At what strain along the line at right angles to a shortest lattice vector under uniaxial stress does InS (single layer) reach a minimum direct gap of 2.958 eV, to within 0.010 eV? Calculations with HSE06@PBE in GPAW 26.7.0 can settle this. Before these calculations, the structures had been relaxed with a different method, PBEsol. For this one, runs can be done at -1.5, -0.75, 0, +0.75 and +1.5 % and nowhere in between.

I started at 0 %, which gives 2.906 eV.

This falls short of the target. To find out which way to move, the next run is at +1.5 %, and it comes out at 2.796 eV.

Drawing a straight line through the last two points puts the target near −0.71 %. The closest setting I can use is −0.75 %, and it gives 2.957 eV.

That meets the target within the tolerance, and the search ends here.